The question is which of 8 films with (110) faces that contain arsenic has a minimum direct gap of 1.1 eV, within 0.1 eV. The minimum direct gap is calculated for one candidate at a time with LDA in CP2K 2026.2. The mean nearest-neighbour distance of each candidate is known from earlier calculations and is listed below.

```
candidate        crystal structure                    film  mean nearest-neighbour distance (Å)
CdGeAs2(110)                 I-42d                  16.8 Å                               2.4508
BAs(110)               zinc blende                  11.8 Å                               2.0217
InAs(110)              zinc blende                   6.5 Å                               2.6141
ZnGeAs2(110)                     –  8 Å, As at the surface                               2.3822
Zn2Ge2As3P(110)                  –   8 Å, P at the surface                               2.3401
ScAsO4(110)               I4_1/amd                   4.8 Å                               1.7628
Ga3AsN2(110)                Cmc2_1                  10.3 Å                               2.0017
In2SbAs(110)                 I-42d                  11.2 Å                               2.6565
```

Earlier results show a trend for films with (110) faces that contain arsenic: those with a larger mean nearest-neighbour distance mostly have a smaller minimum direct gap. Candidates are chosen with this in mind.

1. For In2SbAs(110), the first candidate, the result is 0.6 eV.
2. Because the result lies below the target, the choice falls on a crystal with a smaller mean nearest-neighbour distance, namely ZnGeAs2(110) (2.3822 Å). The calculated value is 0.9 eV.
3. As the value is too low, a candidate with a smaller mean nearest-neighbour distance is selected, namely Zn2Ge2As3P(110), with 2.3401 Å. Its result is 0.9 eV.
4. The result lies below the target. Moving to a smaller mean nearest-neighbour distance, the next candidate is BAs(110) (2.0217 Å), which gives 1.2 eV.

The result matches the target of 1.1 eV within the tolerance, so this crystal is the one sought, found after four runs.